### Searching crystals of space group Pm for a given mean nearest-neighbour distance

We seek, among 10 crystals of space group Pm, a crystal whose mean nearest-neighbour distance is 2.021 Å, to within 0.020 Å. Candidates are calculated one after another with PBEsol in ABINIT. The mean atomic mass of every candidate is already known. The table lists it.

```json
[
  {"candidate": "Ga4SeS3", "mean atomic mass (u)": 56.76},
  {"candidate": "Al2GaInN4", "mean atomic mass (u)": 36.82},
  {"candidate": "Al4SeS3", "mean atomic mass (u)": 35.38},
  {"candidate": "In4SeS3", "mean atomic mass (u)": 79.30},
  {"candidate": "ZrHfGeSnO8", "mean atomic mass (u)": 49.09},
  {"candidate": "K2PNO6", "mean atomic mass (u)": 21.92},
  {"candidate": "ZrHfTi2O8", "mean atomic mass (u)": 41.12},
  {"candidate": "Ga2In2AsP3", "mean atomic mass (u)": 67.12},
  {"candidate": "GaIn3N4", "mean atomic mass (u)": 58.78},
  {"candidate": "Rb3NaLi4O4", "mean atomic mass (u)": 30.93}
]
```

For crystals of space group Pm, previous results link the two properties. A higher mean atomic mass usually comes with a larger mean nearest-neighbour distance. This guides the choice. The search starts with K2PNO6. The result is 1.627 Å. The result falls short of the target. We therefore turn to ZrHfGeSnO8, whose mean atomic mass of 49.09 u is higher. Its value is 1.996 Å. Through the two latest results we draw a straight line, which meets the target near a mean atomic mass of 50.93 u. We take Ga4SeS3, with 56.76 u, and obtain 2.340 Å. The search ends without a match. On the results so far and the rule that guided the search, the wanted crystal should have a mean atomic mass between 49.09 u and 56.76 u. None of the untried candidates lies in that range. The closest result was that of ZrHfGeSnO8, at 1.996 Å.